The question is which pressure brings the volume per atom of AlWMo (Imm2) to 15.347 Å³, within 0.050 Å³. It is answered with PBE in VASP. Values are available at 0, 4, 8 and 16 GPa. Other settings have no entries.

The search begins at 0 GPa, with a result of 15.734 Å³.

The current value is too high. The next setting is 8 GPa, because pressure lowers the volume per atom. The result is 15.198 Å³.

A straight line through the last two runs reaches the target at about 5.8 GPa. The nearest available setting is 4 GPa. It gives 15.454 Å³.

No available setting works. 4 GPa gives a result on one side of 15.347 Å³ and 8 GPa on the other. They are neighbours. Both miss the tolerance. The nearest result is 15.454 Å³, from 4 GPa. Interpolating between the two gives about 5.7 GPa.